## Matching a prescribed transverse speed of sound within a set of crystals of space group Pnma

Among 12 crystals of space group Pnma, we search for one with a transverse speed of sound of 1.54 km/s within 0.07 km/s. Candidates are computed one by one using PBEsol in the unnamed plane-wave code. From earlier calculations, the volume per atom of every candidate is already known and is given in the following table.

| candidate | volume per atom (Å³) |
|---|---|
| Al2Ru | 13.81 |
| ThSi | 23.53 |
| PdGe | 15.82 |
| CaCuBi | 23.03 |
| GaIr | 14.71 |
| SnSeO4 | 15.48 |
| Lu3NbO7 | 12.50 |
| AgSbS | 26.09 |
| BaZrS3 | 23.53 |
| TlAgSe | 23.38 |
| Na2HIO | 23.96 |
| Bi2SeS2 | 25.26 |

Within crystals of space group Pnma, previous results link a larger volume per atom mostly to a lower transverse speed of sound. The next candidate is chosen with this in mind. Starting with ThSi yields 2.14 km/s. Since the value is too high, AgSbS is tried next, having a larger volume per atom of 26.09 Å³. It yields 1.53 km/s. This crystal is the one sought, and the search ends after two runs.